The question addressed here is what biaxial strain in the (111) plane gives Ni (fcc) a density of 9.019 g/cm³, within 0.010 g/cm³. It is answered by a sequence of MACE-MPA-0 calculations in MACE. Calculations are available only at the following settings: -0.75, 0, +0.75 and +1.5 %.

A first calculation at 0 % returns 8.928 g/cm³. So far the result is too low. It is known that stretching a crystal usually lowers its density. The search therefore moves to -0.75 %, which yields 9.021 g/cm³. This is close enough to the target of 9.019 g/cm³ to satisfy the tolerance. The search therefore ends, having required two runs.